The aim was to identify the isotropic strain at which TiO2 (rutile) has a pressure of −9 GPa, within 1 GPa. To this end, LDA calculations were carried out with the unnamed plane-wave code. No runs are possible at settings other than +0.6, +1.2, +1.8, +2.4 and +3 %.

At +3 %, a value of −18 GPa was obtained.

The value obtained so far was too low. Since compressing the lattice raises the pressure, the search moved to +1.8 %, which gave −12 GPa.

A linear estimate based on the last two results places the target near +1.20 %. The closest available setting is +1.2 %, at which −8 GPa was obtained.

This result agrees with the target within the tolerance, so that no further runs were required.